## Tuning the band gap of HfSeS (P3m1) by number of layers

This section determines the number of layers for which HfSeS (P3m1) has a band gap of 1.440 eV, with a tolerance of 0.009 eV. The calculations were done with GPAW at the HSE06@PBE level. The crystal structures had been relaxed with PBE+D3(BJ) before these calculations. Calculations are available only at the following settings: 1, 2, 3 and 4 layers.

The first run, at 3 layers, gives 1.397 eV. As the value is too low and one run gives no direction, a second calculation is performed at 4 layers, with the result 1.370 eV. Direction incorrect. The next run at 2 layers, on the other side, gives 1.443 eV. The deviation from the target is within the tolerance, which ends the search.